Finding the biaxial strain in the (0001) plane that gives CdNiO2 (R-3m) a chosen volume per atom

At what biaxial strain in the (0001) plane does the volume per atom of CdNiO2 (R-3m) come to 11.36 Å³, within 0.02 Å³? To answer this, we carried out PBE calculations with VASP. Runs could be performed only at -1.2, 0, +1.2 and +2.4 %.

Starting at +1.2 %, we obtain 11.48 Å³. Our value is too high. We know that stretching a crystal usually gives it more volume, so the next setting to try is -1.2 %, and it yields 11.24 Å³. Fitting a straight line to the last two points gives an estimate of about 0.0 %. The next run is at the nearest available setting, 0 %, and gives 11.36 Å³. The result falls within the tolerance, which completes the search after three runs.